## Searching crystals of space group P4/mmm for a target transverse speed of sound

Among 14 crystals of space group P4/mmm, we seek one whose transverse speed of sound equals 1.314 km/s within 0.100 km/s. The transverse speed of sound is computed with MACE-MPA-0 in MACE, for a single candidate per run.

For each candidate, the mean nearest-neighbour distance is known from previous calculations, as listed here.

| candidate | mean nearest-neighbour distance (Å) |
|---|---|
| MoTe3O12 | 1.9084 |
| TiAlAg2 | 2.7958 |
| ZrTaSi2 | 2.6137 |
| TaWSi2Ge2 | 2.6556 |
| Co7Pd6Pt | 2.6572 |
| Cu2AgAuSn2 | 2.7337 |
| SrSnPb2 | 3.5260 |
| ScInN2 | 2.3031 |
| HfNiSi2 | 2.6754 |
| Cs2AlAuI6 | 3.0920 |
| Nb3W | 2.8304 |
| ZrTaSiC | 2.4589 |
| MgFeCo2 | 2.5000 |
| Ta5Mo3 | 2.7821 |

The choice is guided by earlier results for crystals of space group P4/mmm. In those, crystals with a larger mean nearest-neighbour distance mostly show a lower transverse speed of sound. Run 1: HfNiSi2, which gives 2.563 km/s. Too high. The next candidate should have a larger mean nearest-neighbour distance, so we take Cs2AlAuI6, whose mean nearest-neighbour distance is 3.0920 Å. Result: 1.292 km/s. That meets the target of 1.314 km/s, so the search stops with this crystal.